The search covers 11 crystals that contain oxygen. The target is a mean nearest-neighbour distance of 2.15 Å with a tolerance of 0.02 Å, and each candidate is calculated singly with PBEsol in CP2K.

The following table gives the known mean atomic mass of each candidate.

```
candidate    structure  mean atomic mass (u)
Si2GeO6           C222                 24.98
LaTaO4          P2_1/c                 63.98
Si2Sb3AsO14         P3                 36.02
LaAgSeO         I4_1md                 85.44
MoPbO4          I4_1/a                 61.19
LuAgSO           I-4m2                 82.72
NbSi2BiO8        I-4m2                 40.50
HfO2            Pca2_1                 70.16
LaYGa2O6        P4/mmm                 46.33
SiGe3O8           Imm2                 31.16
AlWO4             C2/m                 45.80
```

For crystals that contain oxygen, those with a higher mean atomic mass have mostly shown a larger mean nearest-neighbour distance in earlier results. The choice of the next candidate follows this pattern.

For the first candidate, Si2Sb3AsO14, the mean nearest-neighbour distance is 1.80 Å. The value falls short of the target, so the search moves to a higher mean atomic mass. The next candidate, HfO2, has 70.16 u. It yields 2.05 Å. A straight line through the last two results puts the target at a mean atomic mass of about 83.82 u. Of the remaining candidates, LuAgSO comes nearest, with 82.72 u. It gives 2.42 Å. The search ends without a match. The results so far and the rule that guided the search put the mean atomic mass of the wanted crystal between 70.16 u and 82.72 u. None of the untried candidates falls in that range. The closest result was that of HfO2, at 2.05 Å.